**Search among crystals that contain magnesium for a given band gap**

I searched 16 crystals that contain magnesium for a band gap of 4.447 eV within 0.200 eV. The band gap of each candidate was computed individually with HSEsol in VASP. The geometry of each crystal comes from a prior relaxation with r2SCAN. The search draws on the known mean atomic mass of each candidate, given in this table.

```
candidate       structure  mean atomic mass (u)
MgAg2SnSe4          I-42m                    84
Mg2SiGeN4              Pc                    26
MgTiO3                R-3                    24
MgCd7Si4            P-43m                    77
MgSnO2             P4/nmm                    44
MgSnAs2               R3m                    73
Mg3Zn3Se2S4          P3m1                    46
CaMgSn2O6              R3                    40
Mg3Hg2Se5           I-4m2                    87
MgGeAs2              P3m1                    62
MgSnO3                R-3                    38
Mg3Hg2Te5           I-4m2                   111
Mg2Si        antifluorite                    26
MgAg2SnS4           I-42m                    61
MgCd2Se3           Cmc2_1                    81
Mg6Zn2Te7Se          Imm2                    78
```

For crystals that contain magnesium, earlier results indicate that the band gap is mostly smaller where the mean atomic mass is higher. I chose the candidates accordingly. I began with MgGeAs2, which gave 0.000 eV. The value was too low. MgTiO3 has a lower mean atomic mass (24 u) and gave 5.135 eV. This is too high, so I turned to a crystal with a higher mean atomic mass: MgSnO3, whose mean atomic mass is 38 u. It gave 4.406 eV. This crystal is the one that was sought, and the search ended after three runs.